# Search over strain along [001] under uniaxial stress for a chosen uniaxial stress in IrO2 (rutile)

The uniaxial stress of IrO2 (rutile) is to be brought to -5.08 GPa, within 1.00 GPa, by adjusting the strain along [001] under uniaxial stress. Each setting is calculated with r2SCAN using the unnamed code. Calculations are available only at the following settings: -2, -1, +1 and +2 %.

The search begins at -2 %, which gives -10.12 GPa. Because more stretching needs more tensile stress, a value that is too low points the search towards +1 %, where the result is 5.34 GPa. The last two runs, joined by a straight line, point to about -1.0 %. The nearest setting that can be used is -1 %, giving -5.14 GPa. This is within the tolerance, and the search ends after three runs.